We set out to find which strain along [0001] under uniaxial stress gives Zn3AlInO6 (R3m) a band gap of 1.348 eV, within 0.006 eV, by calculating with PBEsol in the unnamed code. The calculations can only be run at a fixed set of settings, however: -1, 0, +1 and +2 %.

A first calculation at +1 % comes out at 1.274 eV. The value falls short of the target. With only one point, the direction is not yet clear, so we try +2 % next, which yields 1.232 eV. Drawing a straight line through the two most recent results puts the target near −0.8 %. We run at −1 %, the closest setting on offer, and get 1.349 eV. The result is within the tolerance, so the search finishes after three runs.